Search over biaxial strain in the (0001) plane for WS2 (P6_3/mmc). Goal: band gap = 0.958 eV within 0.008 eV. Runs: r2SCAN, Quantum ESPRESSO 7.5. Geometry from a prior relaxation with PBE+D3(BJ). Runs are available only at 0, +1.2, +2.4 and +3.6 %.

First run at 0 % gives 0.978 eV. Result of the first run is above the target. That run already sat at the limit of the range, so the search can only move one way. +1.2 % gives 0.958 eV. That meets the tolerance. No further runs needed.